# Identifying a crystal of suitable basal-plane Drude plasma energy among crystals of space group P6/mmm

This section searches 12 crystals of space group P6/mmm for a basal-plane Drude plasma energy of 7.748 eV, with a tolerance of 0.200 eV. Each candidate is calculated in turn with r2SCAN using VASP. Earlier calculations provide the volume per atom for all candidates. These values are collected below.

```
candidate  volume per atom (Å³)
SrSi2                      22.7
LaPd2                      22.6
AlB2                        8.4
TaB2                        9.1
LaGa2                      23.9
YSi2                       19.1
TaC2                        9.2
TaP2                       14.6
MoB2                        8.7
NbP2                       14.7
LaRu2                      22.8
YGa2                       20.8
```

Among crystals of space group P6/mmm, a larger volume per atom mostly goes with a smaller value of basal-plane Drude plasma energy, according to earlier results. The search makes use of this.

The search starts with LaGa2, whose basal-plane Drude plasma energy comes out as 4.121 eV. Too low a value calls for a smaller volume per atom, so TaP2 (14.6 Å³) follows. It gives 9.136 eV. The result lies above the target. The search therefore moves to YSi2, whose volume per atom is larger at 19.1 Å³, and obtains 7.827 eV. This crystal matches the target 7.748 eV, so the search stops here after three runs.